**A target ionisation energy among films with (110) faces**

To find a crystal with an ionisation energy of 5.2 eV, within 0.1 eV, among 13 films with (110) faces, we calculate the ionisation energy of the candidates one by one, with HSE06 in VASP 6.6.1. The structures used here were not relaxed with the same method. They had been relaxed earlier with r2SCAN.

Before choosing, we list the band gap of each candidate, which earlier calculations have already provided.

| candidate | crystal structure | film | band gap (eV) |
|---|---|---|---|
| CdGeAs2(110) | I-42d | 8.6 Å | 1.2 |
| BSi2As(110) | I-42d | 3.6 Å | 0.7 |
| NbN(110) | I4_1md | 6.1 Å | 0.7 |
| BeSnSb2(110) | I-42d | 14.9 Å | 0.4 |
| YPtSb(110) | half-Heusler | 4.6 Å | 0.5 |
| CuI(110) | zinc blende | 6.3 Å | 2.1 |
| Al7As5N2(110) | – | 14 Å, N at the surface | 0.6 |
| V2Zn2O7(110) | C2/m | 5.0 Å | 4.0 |
| CuSi2N3(110) | Cmc2_1 | 4.7 Å | 4.2 |
| GaSb(110) | zinc blende | 6.5 Å | 0.7 |
| SnSe(110) | rock salt | 8.4 Å | 1.2 |
| Al7Sb2As5(110) | – | 14 Å, Sb at the surface | 1.0 |
| Mg2Si(110) | antifluorite | 6.7 Å | 0.3 |

Earlier results for films with (110) faces show that those with a larger band gap mostly have a higher ionisation energy, and this guides the choice.

Our first choice is GaSb(110). The result is 5.0 eV. Since the value is too low, we pick a candidate with a larger band gap. That is Al7Sb2As5(110), at 1.0 eV, which yields 5.2 eV. That matches the target of 5.2 eV, so this crystal is the one sought.